The question is this. At which pressure does the lattice parameter c of GaInS2 (P-6m2) reach 15.5322 Å, within 0.0300 Å? We answer it with calculations using r2SCAN+D3(BJ)-ATM in the unnamed code. The available settings are limited to 0, 0.5, 1, 1.5 and 2 GPa. Other settings cannot be computed.

The search begins at 0 GPa, and this run gives 16.0667 Å. Here the result is too high. Since pressure usually shortens the lattice parameters, we can tell where to look rather than guess. The next run uses 1 GPa, and it yields 15.7434 Å. The last two runs define a straight line. It meets the target at about 1.65 GPa, so we take the nearest setting, 1.5 GPa. The result is 15.6286 Å. A linear estimate from the last two runs puts the target at about 1.92 GPa. The closest setting we can use is 2 GPa, and it gives 15.5311 Å. That is close enough to 15.5322 Å, and we can stop here.